# Adjustment of the biaxial strain in the (010) plane to reach a chosen density for Si2GeSn (Pm)

This workflow searches for the biaxial strain in the (010) plane that brings the density of Si2GeSn (Pm) to 3.957 g/cm³ (tolerance 0.010 g/cm³). Each run is a PBE calculation in the unnamed plane-wave code. The permitted settings are fixed at 0, +1.5, +3 and +4.5 %, and no other values can be requested.

Starting at +4.5 % gives a value of 3.864 g/cm³.

Because stretching a crystal usually lowers its density and the current value is too low, the workflow selects +1.5 % as the next setting. It returns 4.039 g/cm³.

The last two runs, joined by a straight line, point to about +2.9 %. Running at the nearest available setting, +3 %, gives 3.955 g/cm³.

With this value inside the tolerance, the workflow finishes.